## Tuning the minimum direct gap of Si2CN4 (Aea2) by biaxial strain in the (001) plane

This entry determines, by PBE calculations in VASP 6.6.1, the biaxial strain in the (001) plane at which Si2CN4 (Aea2) attains a minimum direct gap of 4.429 eV within 0.005 eV. I can only run calculations at the following settings: -2, -1, 0, +1 and +2 %.

A first calculation at 0 % yields 4.416 eV. The value is below the target. A single run does not tell me the direction, so I try +2 % next and get 4.391 eV. From the last two runs, a straight line points to about -1.0 %. At -1 %, the nearest available setting, the result is 4.428 eV. This is within the tolerance, so I stop here.